A crystal with a chosen Sommerfeld coefficient among crystals that contain nickel

The task is to find which of 10 crystals that contain nickel has a Sommerfeld coefficient of 12.837 mJ/(K²·mol of atoms), within 0.700 mJ/(K²·mol of atoms). The Sommerfeld coefficient is calculated for one candidate at a time, with PBEsol+DMFT in w2dynamics 1.1.5 on the bands of Quantum ESPRESSO 7.5. All structures had first been relaxed with PBEsol. The DMFT results are for the paramagnetic state at 600 K. The table below shows the maximum instantaneous d-shell moment for each candidate. These values come from earlier calculations.

\begin{tabular}{lrr}
\hline
candidate & structure & max. instantaneous moment of a d shell (μB) \\
\hline
Co6NiPd & Pmm2 & 1.7 \\
NiAg & P4/mmm & 1.0 \\
Ni2Pt & CdI2 type & 1.1 \\
Co3Ni2IrRu2 & Pmmm & 1.6 \\
Co2Ni & I4/mmm & 1.6 \\
SrTaNiAs2 & I-4m2 & 1.0 \\
NiSe & rock salt & 1.0 \\
Co3Ni5 & P2/m & 1.7 \\
Co2NiPt & Amm2 & 1.7 \\
NiSe & NiAs type & 1.0 \\
\hline
\end{tabular}

Earlier results for crystals that contain nickel show a trend. Those with a larger maximum instantaneous d-shell moment mostly have a larger Sommerfeld coefficient. This guides the choice. The rule applies only to crystals that contain nickel. The search starts with Co3Ni5. The result is 20.465 mJ/(K²·mol of atoms). The result is too high. Next comes Ni2Pt, with a smaller maximum instantaneous d-shell moment of 1.1 μB. Its value is 13.020 mJ/(K²·mol of atoms). It matches the target of 12.837 mJ/(K²·mol of atoms). The search stops after two runs.